### Screening films that contain nitrogen for a specified electron affinity

We look among 11 films that contain nitrogen for one whose electron affinity equals 2.575 eV to within 0.100 eV. Each candidate in turn receives a TPSS calculation in VASP. The crystal structures used here come from an earlier relaxation with r2SCAN. The following table gives, for every candidate, the band gap known from earlier calculations.

```
candidate,crystal structure,film,band gap (eV)
TaNO(001),P2_1/c,7.7 Å,2.046
Hf2N2O(101),I4/mmm,11.2 Å,2.410
CaLiN(010),Pnma,3.6 Å,0.329
ScAlN2(11-20),P3m1,10.0 Å,2.300
CsCSN(100),Pnma,4.1 Å,4.486
H4BrN(110),P-43m,5.6 Å,4.101
AlBN2(11-20),P3m1,8.6 Å,2.920
GaAlN2(100),Pca2_1,13.6 Å,2.274
InN(110),zinc blende,8.9 Å,0.467
Ge3N4(0001),P6_3/m,7.7 Å,0.972
Sc5InN6(100),C2/m,14.3 Å,0.277
```

The choice of the next candidate follows a trend seen in earlier results for films that contain nitrogen: a larger band gap mostly comes with a smaller electron affinity. We take TaNO(001) first and obtain an electron affinity of 4.783 eV. We are above the target and move to H4BrN(110), whose band gap of 4.101 eV is larger. This gives 1.631 eV. This result is too low, so we turn to a crystal with a smaller band gap: AlBN2(11-20), whose band gap is 2.920 eV. It gives 2.182 eV. Drawing a straight line through the two latest results, we expect the target at a band gap of roughly 2.078 eV. GaAlN2(100), with 2.274 eV, lies nearest among the rest. It yields 3.309 eV. A linear estimate from the last two results places the target near a band gap of 2.695 eV. We take Hf2N2O(101), the closest of those left at 2.410 eV, and obtain 2.518 eV. The result meets the target of 2.575 eV, so this crystal is the one sought.